## The biaxial strain in the (10-10) plane at which AlGa2Sb3 (P3m1) reaches a given mean nearest-neighbour distance

Let us ask at what biaxial strain in the (10-10) plane the mean nearest-neighbour distance of AlGa2Sb3 (P3m1) equals 2.6585 Å, allowing a tolerance of 0.0010 Å. The answer comes from calculations with r2SCAN, made in the unnamed code. For this question the available settings are -1, 0, +1 and +2 %, and the answer must be drawn from among them.

The search starts at +2 %, where the calculation gives 2.6669 Å. The value so far is too high. Since stretching a crystal usually moves its atoms apart, the next setting lies on the side that corrects this, and it is 0 %. It gives 2.6588 Å. The target of 2.6585 Å is thus met within the tolerance, and the search ends.